**Search among crystals that contain germanium for a target mean nearest-neighbour distance**

Target: mean nearest-neighbour distance of 1.85 Å (tolerance 0.03 Å). Candidates: 14 crystals that contain germanium. Method: PET-OMAD-S, UPET 0.3.1, one candidate per run. The following table lists the known mean atomic mass of each candidate.

| candidate | structure | mean atomic mass (u) |
|---|---|---|
| Co4Si3Ge | R3 | 49.1 |
| BaSr2Al3Ge3H3 | R3 | 51.2 |
| GeSn | Imm2 | 95.7 |
| PdWGe | P4/nmm | 121.0 |
| Ni6Pt2Si7Ge | Pm | 63.2 |
| LiLaGeP2 | Pmmm | 56.1 |
| Nb2W2Si3Ge | Pmm2 | 88.8 |
| GeSn2Te3Se | Cm | 110.3 |
| CdGeAs2 | Cm | 83.7 |
| Ti2Pt2SiGe | P-4m2 | 97.8 |
| SiGe3Sn2N8 | Pm | 42.5 |
| Si2Ge3Sn | Cc | 65.5 |
| CdGeN2 | P3m1 | 53.3 |
| WGeC2 | P3m1 | 70.1 |

Among crystals that contain germanium, a higher mean atomic mass has mostly gone with a larger mean nearest-neighbour distance in earlier results, and the search uses this.

1. For Si2Ge3Sn, the first candidate, the calculation gives 2.43 Å.
2. The value is too high. SiGe3Sn2N8, whose mean atomic mass is lower at 42.5 u, is calculated next and gives 1.84 Å.

This crystal fits the search, which ends after two runs.